**Matching a wanted shear modulus within a set of crystals of two elements**

The target is a shear modulus of 43 GPa, within 2 GPa. There are 10 crystals of two elements to choose from. Each is calculated in turn with TPSS in VASP.

The volume per atom of every candidate is known from earlier calculations. We list them below.

```
candidate    structure  volume per atom (Å³)
SnSe         rock salt                27.481
GaP        zinc blende                20.595
AlSb       zinc blende                29.906
AlAs          wurtzite                23.246
WO3          ReO3 type                14.052
KI           rock salt                47.336
SnTe         rock salt                32.597
BaCl2         fluorite                33.125
MgAg3       Cu3Au type                17.456
AlSb          wurtzite                29.897
```

For crystals of two elements, earlier results link the volume per atom and the shear modulus. A larger volume per atom mostly means a lower shear modulus. The choice of candidates follows this rule.

The search begins with WO3. Its shear modulus is 129 GPa. The value exceeds the target. BaCl2, whose volume per atom is larger at 33.125 Å³, is calculated next. It gives 12 GPa. A linear estimate from the last two results gives a volume per atom of about 28.071 Å³. The closest remaining candidate is SnSe, at 27.481 Å³. It gives 29 GPa. A straight line through the last two results puts the target at a volume per atom of about 22.833 Å³. Of the candidates left, AlAs comes nearest, with 23.246 Å³. It gives 40 GPa. Joining the last two results by a straight line points to a volume per atom near 22.091 Å³. GaP is nearest among those left, with 20.595 Å³, and gives 53 GPa. This search closes without a result. The target is 43 GPa. The results so far place the wanted volume per atom between 20.595 Å³ and 23.246 Å³. No untried candidate has a value there. The best result was 40 GPa, for AlAs.